Sought: the pressure that gives CaMg2Bi2 (P-3m1) a lattice parameter a of 4.56 Å, within 0.01 Å. All runs were made with LDA in GPAW 26.7.0. No settings other than 0, 1, 2 and 4 GPa were considered in the calculations.

At 0 GPa, the first run yields 4.68 Å. The next run used 2 GPa, which gave 4.61 Å. This setting was chosen on the side indicated by physics, since pressure usually shortens the lattice parameters and the preceding value was too high. The last two runs, joined by a straight line, place the target at about 3.4 GPa. At 4 GPa, the nearest setting available, 4.56 Å is obtained. With 4.56 Å at 4 GPa, the target is reached. The search required three runs.